At what biaxial strain in the (0001) plane does the in-plane stress of WMoSe2S2 (P3m1) come to -1.5 GPa, within 0.3 GPa? To find out, calculations were run with PBE+D3(BJ) in GPAW 26.7.0. Calculations are available only at the settings -1, -0.5, +0.5 and +1 %.

The search begins at +0.5 %, where the result is 1.2 GPa.

At this stage the value was too high. It is known that more stretching needs more tensile stress. The search therefore turned to -0.5 %, and the result was -1.4 GPa.

This meets the target of -1.5 GPa within the tolerance, and the search concludes after two runs.